Looking through crystals that contain lutetium for the target band gap

Task: among 9 crystals that contain lutetium, locate one whose band gap lies within 0.20 eV of 5.17 eV. Each candidate gets its own PBE0@PBE calculation in GPAW 26.7.0. The structures come from an earlier relaxation with PBE, a different method from the one used here.

Each candidate comes with a known mean atomic mass, as follows:

| candidate | mean atomic mass (u) |
|---|---|
| LuAlS3 (C2/m) | 59.63 |
| LuAlO3 (C2/m) | 49.99 |
| LuYSi2O7 (C2) | 39.28 |
| LuAlSe3 (C2/m) | 87.77 |
| LuGaO3 (P6_3/mmc) | 58.54 |
| LuHO2 (Pmn2_1) | 51.99 |
| LuTaO4 (R-3m) | 69.99 |
| LuSbN2F2 (P-4m2) | 60.46 |
| LuTaO4 (P-4m2) | 69.99 |

The choice follows a trend from earlier results: in crystals that contain lutetium, the mean atomic mass and band gap mostly move in opposite directions, so a higher mean atomic mass points to a smaller band gap. First candidate: LuHO2. Its band gap comes out at 7.16 eV. We need a lower value and turn to LuTaO4 (R-3m), with a higher mean atomic mass of 69.99 u. It returns 5.28 eV. This is the crystal we want, and the search ends.